At which share of S replaced by Se does the lattice parameter a of CsHSO4 (P2_1/c) reach 8.27 Å, within 0.01 Å? We answer this with calculations using PBEsol in VASP. Runs are available at 0, 25, 50, 75 and 100 % and at no other settings.

We start at 100 % and get 8.33 Å.

The value from the first run, made at the end of the range, is too high. The remaining settings all lie on one side, so 50 % comes next. It yields 8.27 Å.

With 8.27 Å at 50 %, the target is met, and the search is done after two runs.